For Al2GaN3 (I4/mmm), the biaxial strain in the (100) plane that gives a density of 5.225 g/cm³ within 0.009 g/cm³ is determined with PBE, using GPAW 26.7.0. No settings other than -2.25, -1.5, -0.75 and 0 % can be used for runs.

At 0 %, a value of 5.104 g/cm³ is obtained in the first run.

Because stretching a crystal usually lowers its density, and the value so far is too low, the search was moved to -0.75 %. A value of 5.167 g/cm³ was found.

A straight-line estimate through the last two points gives about -1.44 %. The nearest available setting is -1.5 %, and it yields 5.231 g/cm³.

The target of 5.225 g/cm³ is thereby met within the tolerance. No further runs are needed.